Which of 11 crystals that contain titanium has a maximum zone-centre phonon frequency without LO shift of 692.03 cm⁻¹, within 10.00 cm⁻¹? We compute the maximum zone-centre phonon frequency without LO shift one candidate at a time with MACE-MPA-0 in MACE 0.3.16.

Earlier calculations give the mean nearest-neighbour distance of each candidate:

| candidate | structure | mean nearest-neighbour distance (Å) |
|---|---|---|
| CaLa2TiO6 | P2_1/c | 2.1018 |
| TiAl2Ni | I4/mmm | 2.6153 |
| Ca2TiSnO6 | I4/m | 2.0731 |
| Ti2GePbO6 | P4/mmm | 2.1173 |
| Hf2Ti3NbC6 | C2/m | 2.2188 |
| HfTi3Se8 | I-42m | 2.5297 |
| TiAlCo6 | P4/mmm | 2.5109 |
| Hf2TiNbO8 | P2 | 2.0220 |
| TiPtRu2Si4 | Pm | 2.4317 |
| ZrHfTi2N4 | Pmmm | 2.1953 |
| Ba2Sc4ZrTiO12 | Pm | 2.1070 |

For crystals that contain titanium, earlier results mostly pair a larger mean nearest-neighbour distance with a lower maximum zone-centre phonon frequency without LO shift, and this guides the search.

We start with TiAlCo6, which gives 321.54 cm⁻¹. Below the target, hence Ca2TiSnO6 next, whose mean nearest-neighbour distance of 2.0731 Å is smaller. Result: 769.88 cm⁻¹. A linear estimate from the last two results points to a mean nearest-neighbour distance near 2.1491 Å, so we take Ti2GePbO6 (2.1173 Å), the nearest remaining, and get 693.46 cm⁻¹. That is within tolerance. This crystal is the one looked for, and the search ends.